Tuning the volume per atom of CdFe3Sn (R3m) by biaxial strain in the (0001) plane

For CdFe3Sn (R3m), the volume per atom depends on the biaxial strain in the (0001) plane. This search finds the biaxial strain in the (0001) plane that gives a volume per atom of 15.628 Å³, within 0.030 Å³. The calculations are done with PET-OMat-S in UPET. The available settings are limited to -1.5, -0.75, 0, +0.75 and +1.5 %.

At 0 %, the first run gives 15.997 Å³.
The current value is too high. It is known that stretching a crystal usually gives it more volume. The search therefore moves to -1.5 %, which gives 15.648 Å³.
This value lies within the tolerance. The search is complete after two runs.